## Finding the biaxial strain in the (100) plane at which TaNbV2O10 (Pm) reaches a target density

We look for the biaxial strain in the (100) plane that brings the density of TaNbV2O10 (Pm) to 4.82 g/cm³ (tolerance 0.01 g/cm³), using r2SCAN in the unnamed code. Runs are possible only at -2.4, -1.2, 0, +1.2 and +2.4 %.

The first run, at 0 %, gives 4.88 g/cm³.
With the value too high, the search turns to +1.2 %, because stretching a crystal usually lowers its density. The run gives 4.82 g/cm³.
This lies within the tolerance, so the search ends after two runs.